We want to know the biaxial strain in the (001) plane at which LiAlO2 (P4_12_12) has an in-plane stress of 1.4 GPa, to within 0.2 GPa. The runs below were done with PET-MAD-S 1.6+D3(BJ) in UPET 0.3.1. Results can be looked up for the settings -1.6, -0.8, +0.8 and +1.6 %, but not for any intermediate setting.

At +1.6 %, the first run gives 2.6 GPa.

The value so far is too high. Since more stretching needs more tensile stress, the next run moves to −0.8 %, which gives −1.2 GPa.

A linear estimate from the last two runs puts the target near +0.84 %. We use the closest available setting, +0.8 %, and get 1.3 GPa.

The result lies within the tolerance, and no further runs are needed.